The task is to find which of 8 crystals of four elements has a minimum direct gap of 2.62 eV, within 0.10 eV. The minimum direct gap is calculated for one candidate at a time with r2SCANh in the unnamed plane-wave code. The crystal structures were relaxed beforehand with a different method, rVV10. Each candidate's mean atomic mass is available in advance and appears in the table below.

| candidate | structure | mean atomic mass (u) |
|---|---|---|
| Sr2TaBiO6 | Pmm2 | 66 |
| ScGe2SbTe5 | P3m1 | 106 |
| TaPb2BiO6 | Pmm2 | 90 |
| Ba2TaBiO6 | Pmm2 | 76 |
| TaSn2BiO6 | Pmm2 | 72 |
| GeBi2Te2S2 | R3m | 116 |
| GeSb2Te2S2 | R3m | 91 |
| GeSb2Te2Se2 | R3m | 104 |

Among crystals of four elements, a higher mean atomic mass mostly goes with a smaller minimum direct gap, according to earlier results. This guides the choice of candidates.

1. The first run, for ScGe2SbTe5, yields a minimum direct gap of 0.74 eV.
2. The result is too low, so the next candidate has a lower mean atomic mass: Ba2TaBiO6, with 76 u. It gives 3.23 eV.
3. The result is too high, so the next candidate has a higher mean atomic mass: TaPb2BiO6, with 90 u. It gives 2.55 eV.

This crystal is the one that was looked for, and the search ends after three runs.